The question is which of 13 crystals that contain potassium has a band gap of 1.21 eV, within 0.20 eV. The band gap was calculated for one candidate at a time, with r2SCAN in the unnamed plane-wave code.

For each candidate, the formation energy from earlier calculations is as follows.

```
candidate                 formation energy (eV/atom)
KBaTi2O6 (Fm-3m)                              -2.935
KErH2 (P-3m1)                                 -0.288
Rb2KBi (F-43m)                                -0.486
CsK3Tl4O4 (P1)                                -1.084
K4Na2MnCl8 (I4/mmm)                           -2.050
KLaH2 (P-3m1)                                 -0.255
KZnF3 (cubic perovskite)                      -2.834
KYPdO3 (Imm2)                                 -2.079
CsRbK2Nb4O12 (I4/mmm)                         -2.668
KEuAg5Pd5 (Cmm2)                              -0.218
RbKBa6 (P-6m2)                                 0.125
Cs3KF4 (Pm-3m)                                -2.836
K4ZnP2 (R-3m)                                 -0.527
```

Earlier results for crystals that contain potassium show that those with a higher formation energy mostly have a smaller band gap, and this is used to guide the choice of candidates. The calculation for CsRbK2Nb4O12, the first candidate, gives 1.86 eV. The value is too high. Moving to a higher formation energy, the next candidate was KYPdO3, with -2.079 eV/atom, and it gave 1.12 eV. The result agrees with 1.21 eV, which identifies this crystal as the one sought.